A search of copper-doped crystals for a given substitution energy

The target is a substitution energy of 4.029 eV, within 0.200 eV, among 14 copper-doped crystals. Calculations with SevenNet-0 in SevenNet were done for one candidate at a time.

Earlier calculations give the distance to the site's neighbours for every candidate, as shown in the following table.

```json
[
  {"candidate": "PtO", "crystal structure": "P4_2/mmc", "defect": "Cu-doped, cell of 32 atoms", "mean distance to neighbours (Å)": 2.0351},
  {"candidate": "LiMg7", "crystal structure": "P-6m2", "defect": "Cu-doped, +0.5% biaxial strain in the (0001) plane, cell of 24 atoms", "mean distance to neighbours (Å)": 3.0667},
  {"candidate": "Ni3S4", "crystal structure": "Fd-3m", "defect": "Cu-doped, cell of 28 atoms", "mean distance to neighbours (Å)": 2.2525},
  {"candidate": "MgGa2O4", "crystal structure": "spinel", "defect": "Cu-doped, cell of 28 atoms", "mean distance to neighbours (Å)": 2.0071},
  {"candidate": "BeCo", "crystal structure": "CsCl type", "defect": "Cu-doped, cell of 32 atoms", "mean distance to neighbours (Å)": 2.3629},
  {"candidate": "FeSb3", "crystal structure": "Im-3", "defect": "Cu-doped, cell of 32 atoms", "mean distance to neighbours (Å)": 2.6522},
  {"candidate": "FeCo3B2", "crystal structure": "Fmm2", "defect": "Cu-doped, cell of 36 atoms", "mean distance to neighbours (Å)": 2.5168},
  {"candidate": "ZrHfO4", "crystal structure": "P-4m2", "defect": "Cu-doped, cell of 24 atoms", "mean distance to neighbours (Å)": 1.9104},
  {"candidate": "Co2Si", "crystal structure": "Pnma", "defect": "Cu-doped, cell of 24 atoms", "mean distance to neighbours (Å)": 2.5577},
  {"candidate": "Fe2B", "crystal structure": "I4/mcm", "defect": "Cu-doped, cell of 24 atoms", "mean distance to neighbours (Å)": 2.5320},
  {"candidate": "MgRh2O4", "crystal structure": "spinel", "defect": "Cu-doped, cell of 56 atoms", "mean distance to neighbours (Å)": 2.0527},
  {"candidate": "Ba2ZnAsN", "crystal structure": "P2_1/m", "defect": "Cu-doped, cell of 40 atoms", "mean distance to neighbours (Å)": 1.9117},
  {"candidate": "CrAgSe2", "crystal structure": "R3m", "defect": "Cu-doped, cell of 28 atoms", "mean distance to neighbours (Å)": 2.5494},
  {"candidate": "PdSe", "crystal structure": "NiAs type", "defect": "Cu-doped, cell of 36 atoms", "mean distance to neighbours (Å)": 2.6711}
]
```

The choice of candidates was guided by earlier results for copper-doped crystals, in which a larger distance to the site's neighbours is mostly accompanied by a lower substitution energy.

The first candidate is Cu-doped CrAgSe2, and its substitution energy comes out as 0.113 eV.

The value is below the target, so the next candidate has a smaller distance to the site's neighbours. This is Cu-doped MgRh2O4 (2.0527 Å), which gives 4.018 eV.

Since this is within the tolerance, the search ended here with the crystal that was being looked for, having needed two runs.